Locating a wanted ionisation energy among films that contain tellurium

We look for the crystal among 12 films that contain tellurium whose ionisation energy is 5.421 eV, within 0.050 eV, and calculate the ionisation energy of one candidate at a time with HSE06 in VASP 6.6.1. We take the geometries from an earlier relaxation with PBE. Previous calculations fix the band gap of every candidate. The table below gathers these results.

```
candidate        crystal structure    film  band gap (eV)
AlCuTe2(110)                 I-42d  10.8 Å          1.691
Ge2TeS(010)                     Cm   4.0 Å          1.712
B2Te5(100)                    I4/m  16.0 Å          1.172
MgHg2Te2Se(100)              I-4m2   9.2 Å          1.551
BaTe(110)                rock salt   5.0 Å          3.138
TlSbTe2(11-20)                R-3m  11.2 Å          0.340
GeTe(11-20)                    R3m  10.5 Å          1.034
SnPbTeS(010)                    Cm   8.8 Å          1.467
InCuTe2(11-20)                P3m1   4.4 Å          1.909
MgPbTeSe(11-20)                R3m   8.5 Å          2.202
LiInTe2(110)                 I-42d   4.6 Å          2.449
Cs2TeCl6(111)                Fm-3m  12.5 Å          3.665
```

The choice follows a trend from earlier results for films that contain tellurium: those with a larger band gap mostly have a higher ionisation energy.

First in line is AlCuTe2(110), with a calculated ionisation energy of 5.670 eV.

Too high, so we pick a crystal with a smaller band gap. The choice is B2Te5(100), at 1.172 eV, which gives 5.444 eV.

With this result, the search has found the crystal it looks for.